A search was made for the share of Se replaced by S at which the lattice parameter b of HgSe (wurtzite) equals 7.2443 Å to within 0.0100 Å, using Stillinger-Weber as implemented in LAMMPS 22 Jul 2025. Only the settings 0, 25, 50, 75 and 100 % can be examined, as the runs are restricted to these values.

Starting at 25 %, the calculation gives 7.3815 Å. The value is too high, but the direction of the required change is not yet known. A calculation at 0 % gives 7.4495 Å. From the last two runs, a linear estimate puts the target at roughly 75 %. The closest setting that can be used is 75 %, where the value is 7.2415 Å. This is close enough to the target of 7.2443 Å, and the search ended after three runs.